The question is which pressure brings the density of Pt3Sn (Cu3Au type) to 18.005 g/cm³, within 0.030 g/cm³. Each run uses PET-OMat-S in UPET 0.3.1. Available settings for runs: 0, 2, 4 and 6 GPa, and none in between.

The first run, at 0 GPa, gives 17.476 g/cm³. Because pressure raises the density, a value that is too low points to 4 GPa. That setting gives 17.826 g/cm³. The last two runs, joined by a straight line, point to about 6.0 GPa. 6 GPa is the closest available and gives 17.993 g/cm³. That is close enough to 18.005 g/cm³, within tolerance, so no further run is made.

Every run described, listed in order:

| pressure (GPa) | density (g/cm³) |
|---|---|
| 0 | 17.476 |
| 4 | 17.826 |
| 6 | 17.993 |